Biaxial strain in the (111) plane needed to reach a target volume per atom in Sr (bcc)

We look for the biaxial strain in the (111) plane at which the volume per atom of Sr (bcc) equals 54.90 Å³, allowing a tolerance of 0.10 Å³. The answer comes from calculations with r2SCAN in VASP 6.6.1. The data set covers the settings -1.5, -0.75, 0, +0.75 and +1.5 % and no others.

The first run, at 0 %, gives 55.70 Å³. The value so far is too high. Since stretching a crystal usually gives it more volume, the next setting to try is −1.5 %, which gives 54.23 Å³. A straight line through the last two runs reaches the target at about −0.82 %. The nearest available setting is −0.75 %, which gives 54.97 Å³. That result is close enough to the target of 54.90 Å³, and no further runs are needed.